# Screening of crystals that contain aluminium for a set effective electron mass

This search looks among 11 crystals that contain aluminium for an effective electron mass of 0.09 mₑ, within 0.01 mₑ, calculating one candidate at a time with PBE in Elk. All calculations start from structures relaxed with PBEsol.

The table below lists the band gap of each candidate, taken from earlier calculations.

| candidate | structure | band gap (eV) |
|---|---|---|
| AlP | zinc blende | 1.590 |
| Al4AsP3 | P-43m | 1.277 |
| LaAlP2 | P3m1 | 0.506 |
| YAlN2 | P4/mmm | 0.501 |
| AlInP2 | P-4m2 | 1.633 |
| AlSb | zinc blende | 1.227 |
| Al3InSb2As2 | P-4m2 | 0.871 |
| Al2SbP | P-4m2 | 0.639 |
| Al2GaBAs4 | P-42m | 0.539 |
| GaAlSb2 | P-4m2 | 0.464 |
| GaAl3As4 | P-43m | 1.130 |

Earlier results for crystals that contain aluminium show that those with a larger band gap mostly have a larger effective electron mass, and this guides the choice. First, AlInP2 is calculated, giving 0.34 mₑ. YAlN2 follows, as its band gap of 0.501 eV is smaller and the last result was too high. The result is 0.10 mₑ. That value lies within the tolerance, and the search among crystals ends here after two runs.